**Search among films that contain strontium for a given surface energy**

The search covers 9 films that contain strontium and looks for a surface energy of 1.06 J/m² within 0.03 J/m². Each candidate is calculated in turn with PET-OMat-S+D3(BJ) in UPET 0.3.1.

From earlier calculations, the candidates have the following values of mean nearest-neighbour distance:

```
candidate       crystal structure    film  mean nearest-neighbour distance (Å)
Sr2HfO4(010)                 Pbam  15.5 Å                               2.1873
Sr2TiSnO6(100)               I4/m   8.4 Å                               2.0534
BaSrO2(11-20)                R-3m   3.8 Å                               2.3564
SrAgAs(11-20)            P6_3/mmc   6.7 Å                               2.7685
SrSiN2(010)                P2_1/c  10.9 Å                               1.9123
SrSb2O6(11-20)              P-31m   8.1 Å                               2.0225
SrAlGaSe4(101)             P4/nbm   9.6 Å                               2.4626
Sr3P2(10-10)                P-3m1   4.4 Å                               2.9345
K5Sr2As3(100)              I4/mmm  10.8 Å                               3.2435
```

Among films that contain strontium, earlier results show that a larger mean nearest-neighbour distance mostly goes with a lower surface energy. This guides the choice of candidates.

First, BaSrO2(11-20) is calculated. Its surface energy is 0.81 J/m². Next, with a smaller mean nearest-neighbour distance: SrSb2O6(11-20) (2.0225 Å), giving 1.43 J/m². From a straight line through the last two runs, the target lies near a mean nearest-neighbour distance of 2.2218 Å. Sr2HfO4(010) (2.1873 Å) is nearest among the rest and gives 1.42 J/m². The search ended without a match. Based on the results so far and the search rule, the wanted crystal should have a mean nearest-neighbour distance between 2.1873 Å and 2.3564 Å, but no untried candidate falls in that range. The closest result was that of BaSrO2(11-20), at 0.81 J/m².